We look among 12 crystals that contain hafnium for one whose mean nearest-neighbour distance equals 2.229 Å to within 0.020 Å. Each candidate in turn receives an r2SCAN calculation in the unnamed plane-wave code. Before any calculation, we have the mean atomic mass of every candidate, as follows.

```
candidate          mean atomic mass (u)
ZrHfTiAlN (Amm2)                  71.71
HfTi2VN4 (Pmm2)                   47.65
Hf2Zn (I4/mmm)                   140.79
ZrHfNb2N4 (P-6m2)                 63.94
HfInCu2 (Heusler)                105.10
Hf2TiCN2 (P-3m1)                  74.15
HfAlCN (R3m)                      57.87
Ba3HfTi2O9 (Cmmm)                 55.35
HfZnAu2S4 (I-42m)                 95.76
HfTaNb2N4 (P-6m2)                 75.16
HfTiSi2 (P4/mmm)                  70.63
Zr3HfSi8 (P-1)                    56.40
```

Within crystals that contain hafnium, a crystal with a higher mean atomic mass mostly also has a larger mean nearest-neighbour distance, according to earlier results. The choice of the next candidate rests on this.

For ZrHfTiAlN, our first candidate, the calculation yields 2.305 Å. Since the result exceeds the target, the next candidate has a lower mean atomic mass. We take ZrHfNb2N4 (63.94 u) and find 2.227 Å. Here the result agrees with the target of 2.229 Å, which identifies this crystal as the one sought.